**Computational screening of crystals that contain strontium by elastic constant C12**

Among 15 crystals that contain strontium, we search for one with an elastic constant C12 of 30 GPa within 4 GPa. Candidates are computed one by one using MACE-MPA-0 in MACE.

From earlier calculations, the mean nearest-neighbour distance of every candidate is already known and is given in the following table.

| candidate | mean nearest-neighbour distance (Å) |
|---|---|
| SrTiNiAs2 (I-4m2) | 2.647 |
| Ba2Sr7 (P-3m1) | 4.160 |
| SrHfAl2O6 (P-3m1) | 1.930 |
| K5Sr2Bi3 (I4/mmm) | 3.621 |
| SrNb2PbO6 (P4/mmm) | 2.210 |
| Sr2ZrHfO6 (P4/mmm) | 2.248 |
| SrCaVO4 (I4mm) | 2.078 |
| Sr5Se4O (I4/mmm) | 2.881 |
| BaSrOsO4 (I4mm) | 2.179 |
| BaSr2Hf3O9 (P-3m1) | 2.241 |
| Sr2FeRuO6 (Fm-3m) | 2.139 |
| Sr3Fe2CuO6 (P4/mmm) | 2.174 |
| BaSrTi2O6 (Fm-3m) | 2.160 |
| Ba2SrSn3O9 (P-3m1) | 2.247 |
| Sr2TiReO6 (Fm-3m) | 2.149 |

Guided by earlier results for crystals that contain strontium, in which a larger mean nearest-neighbour distance mostly accompanies a lower elastic constant C12, the search picks candidates accordingly.

For SrTiNiAs2, the first candidate, the calculated elastic constant C12 is 47 GPa. Since the value is too high, Sr5Se4O is tried next, having a larger mean nearest-neighbour distance of 2.881 Å. It yields 33 GPa. With this, the crystal sought is found after two runs.